The question is which of 11 crystals of four elements has a band gap of 3.66 eV, within 0.20 eV. I answer it by calculating the candidates one after another with evGW0@PBEsol in VASP. Before these calculations, the structures had been relaxed with PBEsol.

The candidates are listed below with their known values of mean atomic mass.

| candidate | structure | mean atomic mass (u) |
|---|---|---|
| In2Ag2Te3S | C2 | 107.53 |
| BaMg2Hg3O6 | C2/m | 73.64 |
| ZrWMoO8 | Cm | 45.36 |
| AlGa2Au3O6 | C2/m | 71.11 |
| In2Ag2S3O | Pm | 69.69 |
| Li2In2Te3S | C2 | 82.30 |
| AlGa2Ag3O6 | C2/m | 48.84 |
| AlGaAsP | R3m | 50.65 |
| AlGaSbAs | R3m | 73.35 |
| CaMg2Hg3O6 | C2/m | 65.54 |
| Li3AlGa2O6 | P-31m | 23.60 |

To choose the next candidate, I relied on earlier results for crystals of four elements: in these, a higher mean atomic mass mostly comes with a smaller band gap.

The first calculation, for ZrWMoO8, gives 4.98 eV.

Above target, so the next candidate is CaMg2Hg3O6, with a higher mean atomic mass of 65.54 u. It gives 3.54 eV.

This crystal is the one that matches the target of 3.66 eV, so the search is complete.